Candidates with a given effective electron mass from crystals of three elements

Among 11 crystals of three elements, one with an effective electron mass within 0.02 mₑ of 0.64 mₑ is sought. Calculations with LAK in VASP are run for one candidate at a time. Before these calculations, the crystal structures had been relaxed with r2SCAN+D3(BJ).

Each candidate's minimum direct gap comes from earlier calculations and is shown in the following table.

| candidate | minimum direct gap (eV) |
|---|---|
| Sb2Te2Se (P-1) | 0.332 |
| Sn3Se4S2 (P3m1) | 1.553 |
| MgZnCl4 (P-4m2) | 5.038 |
| SrPbF4 (P4/nmm) | 4.721 |
| Hf2TiS6 (C2/m) | 0.992 |
| MgSn5O6 (P4mm) | 1.721 |
| SnSeS (P6_3mc) | 1.647 |
| GeSeS (P3m1) | 1.310 |
| Sn2Se3S (P2_1/m) | 1.293 |
| GaInSe2 (R3m) | 1.251 |
| ZnSn3O4 (Pmm2) | 1.852 |

Earlier results for crystals of three elements show that those with a larger minimum direct gap mostly have a larger effective electron mass. This guides the choice of candidates.

Starting with ZnSn3O4, the calculation gives 0.46 mₑ. With the result too low, SrPbF4 follows, having a larger minimum direct gap of 4.721 eV. It gives 0.64 mₑ. With this result, the search has found its crystal.